### Finding the biaxial strain in the (110) plane at which Rb2HgO2 (I4/mmm) reaches a target band gap

This search targets a band gap of 3.596 eV (within 0.004 eV) for Rb2HgO2 (I4/mmm) by varying the biaxial strain in the (110) plane. All runs use HSE06@PBE in GPAW. For the crystal structures, I relied on a prior relaxation performed with PBEsol. The settings available to me were -3, -2, -1 and 0 %, and I have no results in between.

My first run, at -1 %, gives 3.647 eV.

The value lies above the target. With only one point I cannot tell the direction, so I try -2 % next and obtain 3.622 eV.

The last two runs, joined by a straight line, put the target at roughly -3.0 %. At -3 %, the nearest available setting, I find 3.593 eV.

This matches the target of 3.596 eV within the tolerance, so I stopped the search after three runs.